### Finding the strain along [111] under uniaxial stress that gives Ga3AlN4 (P-43m) a chosen volume per atom

This section finds the strain along [111] under uniaxial stress at which Ga3AlN4 (P-43m) has a volume per atom of 11.188 Å³, within 0.007 Å³. The runs use PET-OMAD-S in UPET 0.3.1. The available runs are limited to -1, -0.5, 0, +0.5 and +1 %.

At +1 %, the first run gives 11.224 Å³. The next run uses +0.5 % and gives 11.189 Å³. This choice follows from the last result, which was too high, and from the fact that stretching a crystal usually gives it more volume. The result is close enough to the target. The search took two runs.